Sb2Te2S (single layer): finding the biaxial strain in its plane that gives a wanted minimum direct gap

The aim here is to find the biaxial strain in its plane at which Sb2Te2S (single layer) has a minimum direct gap of 2.124 eV, to within 0.007 eV. The runs were done with PBE0@PBE in GPAW 26.7.0. Structures were relaxed with r2SCAN first, and the properties were then calculated on those fixed structures with a different method. Calculations are available only at the following settings: -2.4, -1.2, 0, +1.2 and +2.4 %.

The first run, at 0 %, gives 2.054 eV. Too low so far, and one point is not enough to choose a direction. The second run, at +2.4 %, gives 1.979 eV. A straight-line estimate through the last two runs lands at about -2.2 %. Since -2.4 % is the nearest available setting, that was run next, giving 2.126 eV. That is close enough to the target of 2.124 eV, and the search ends.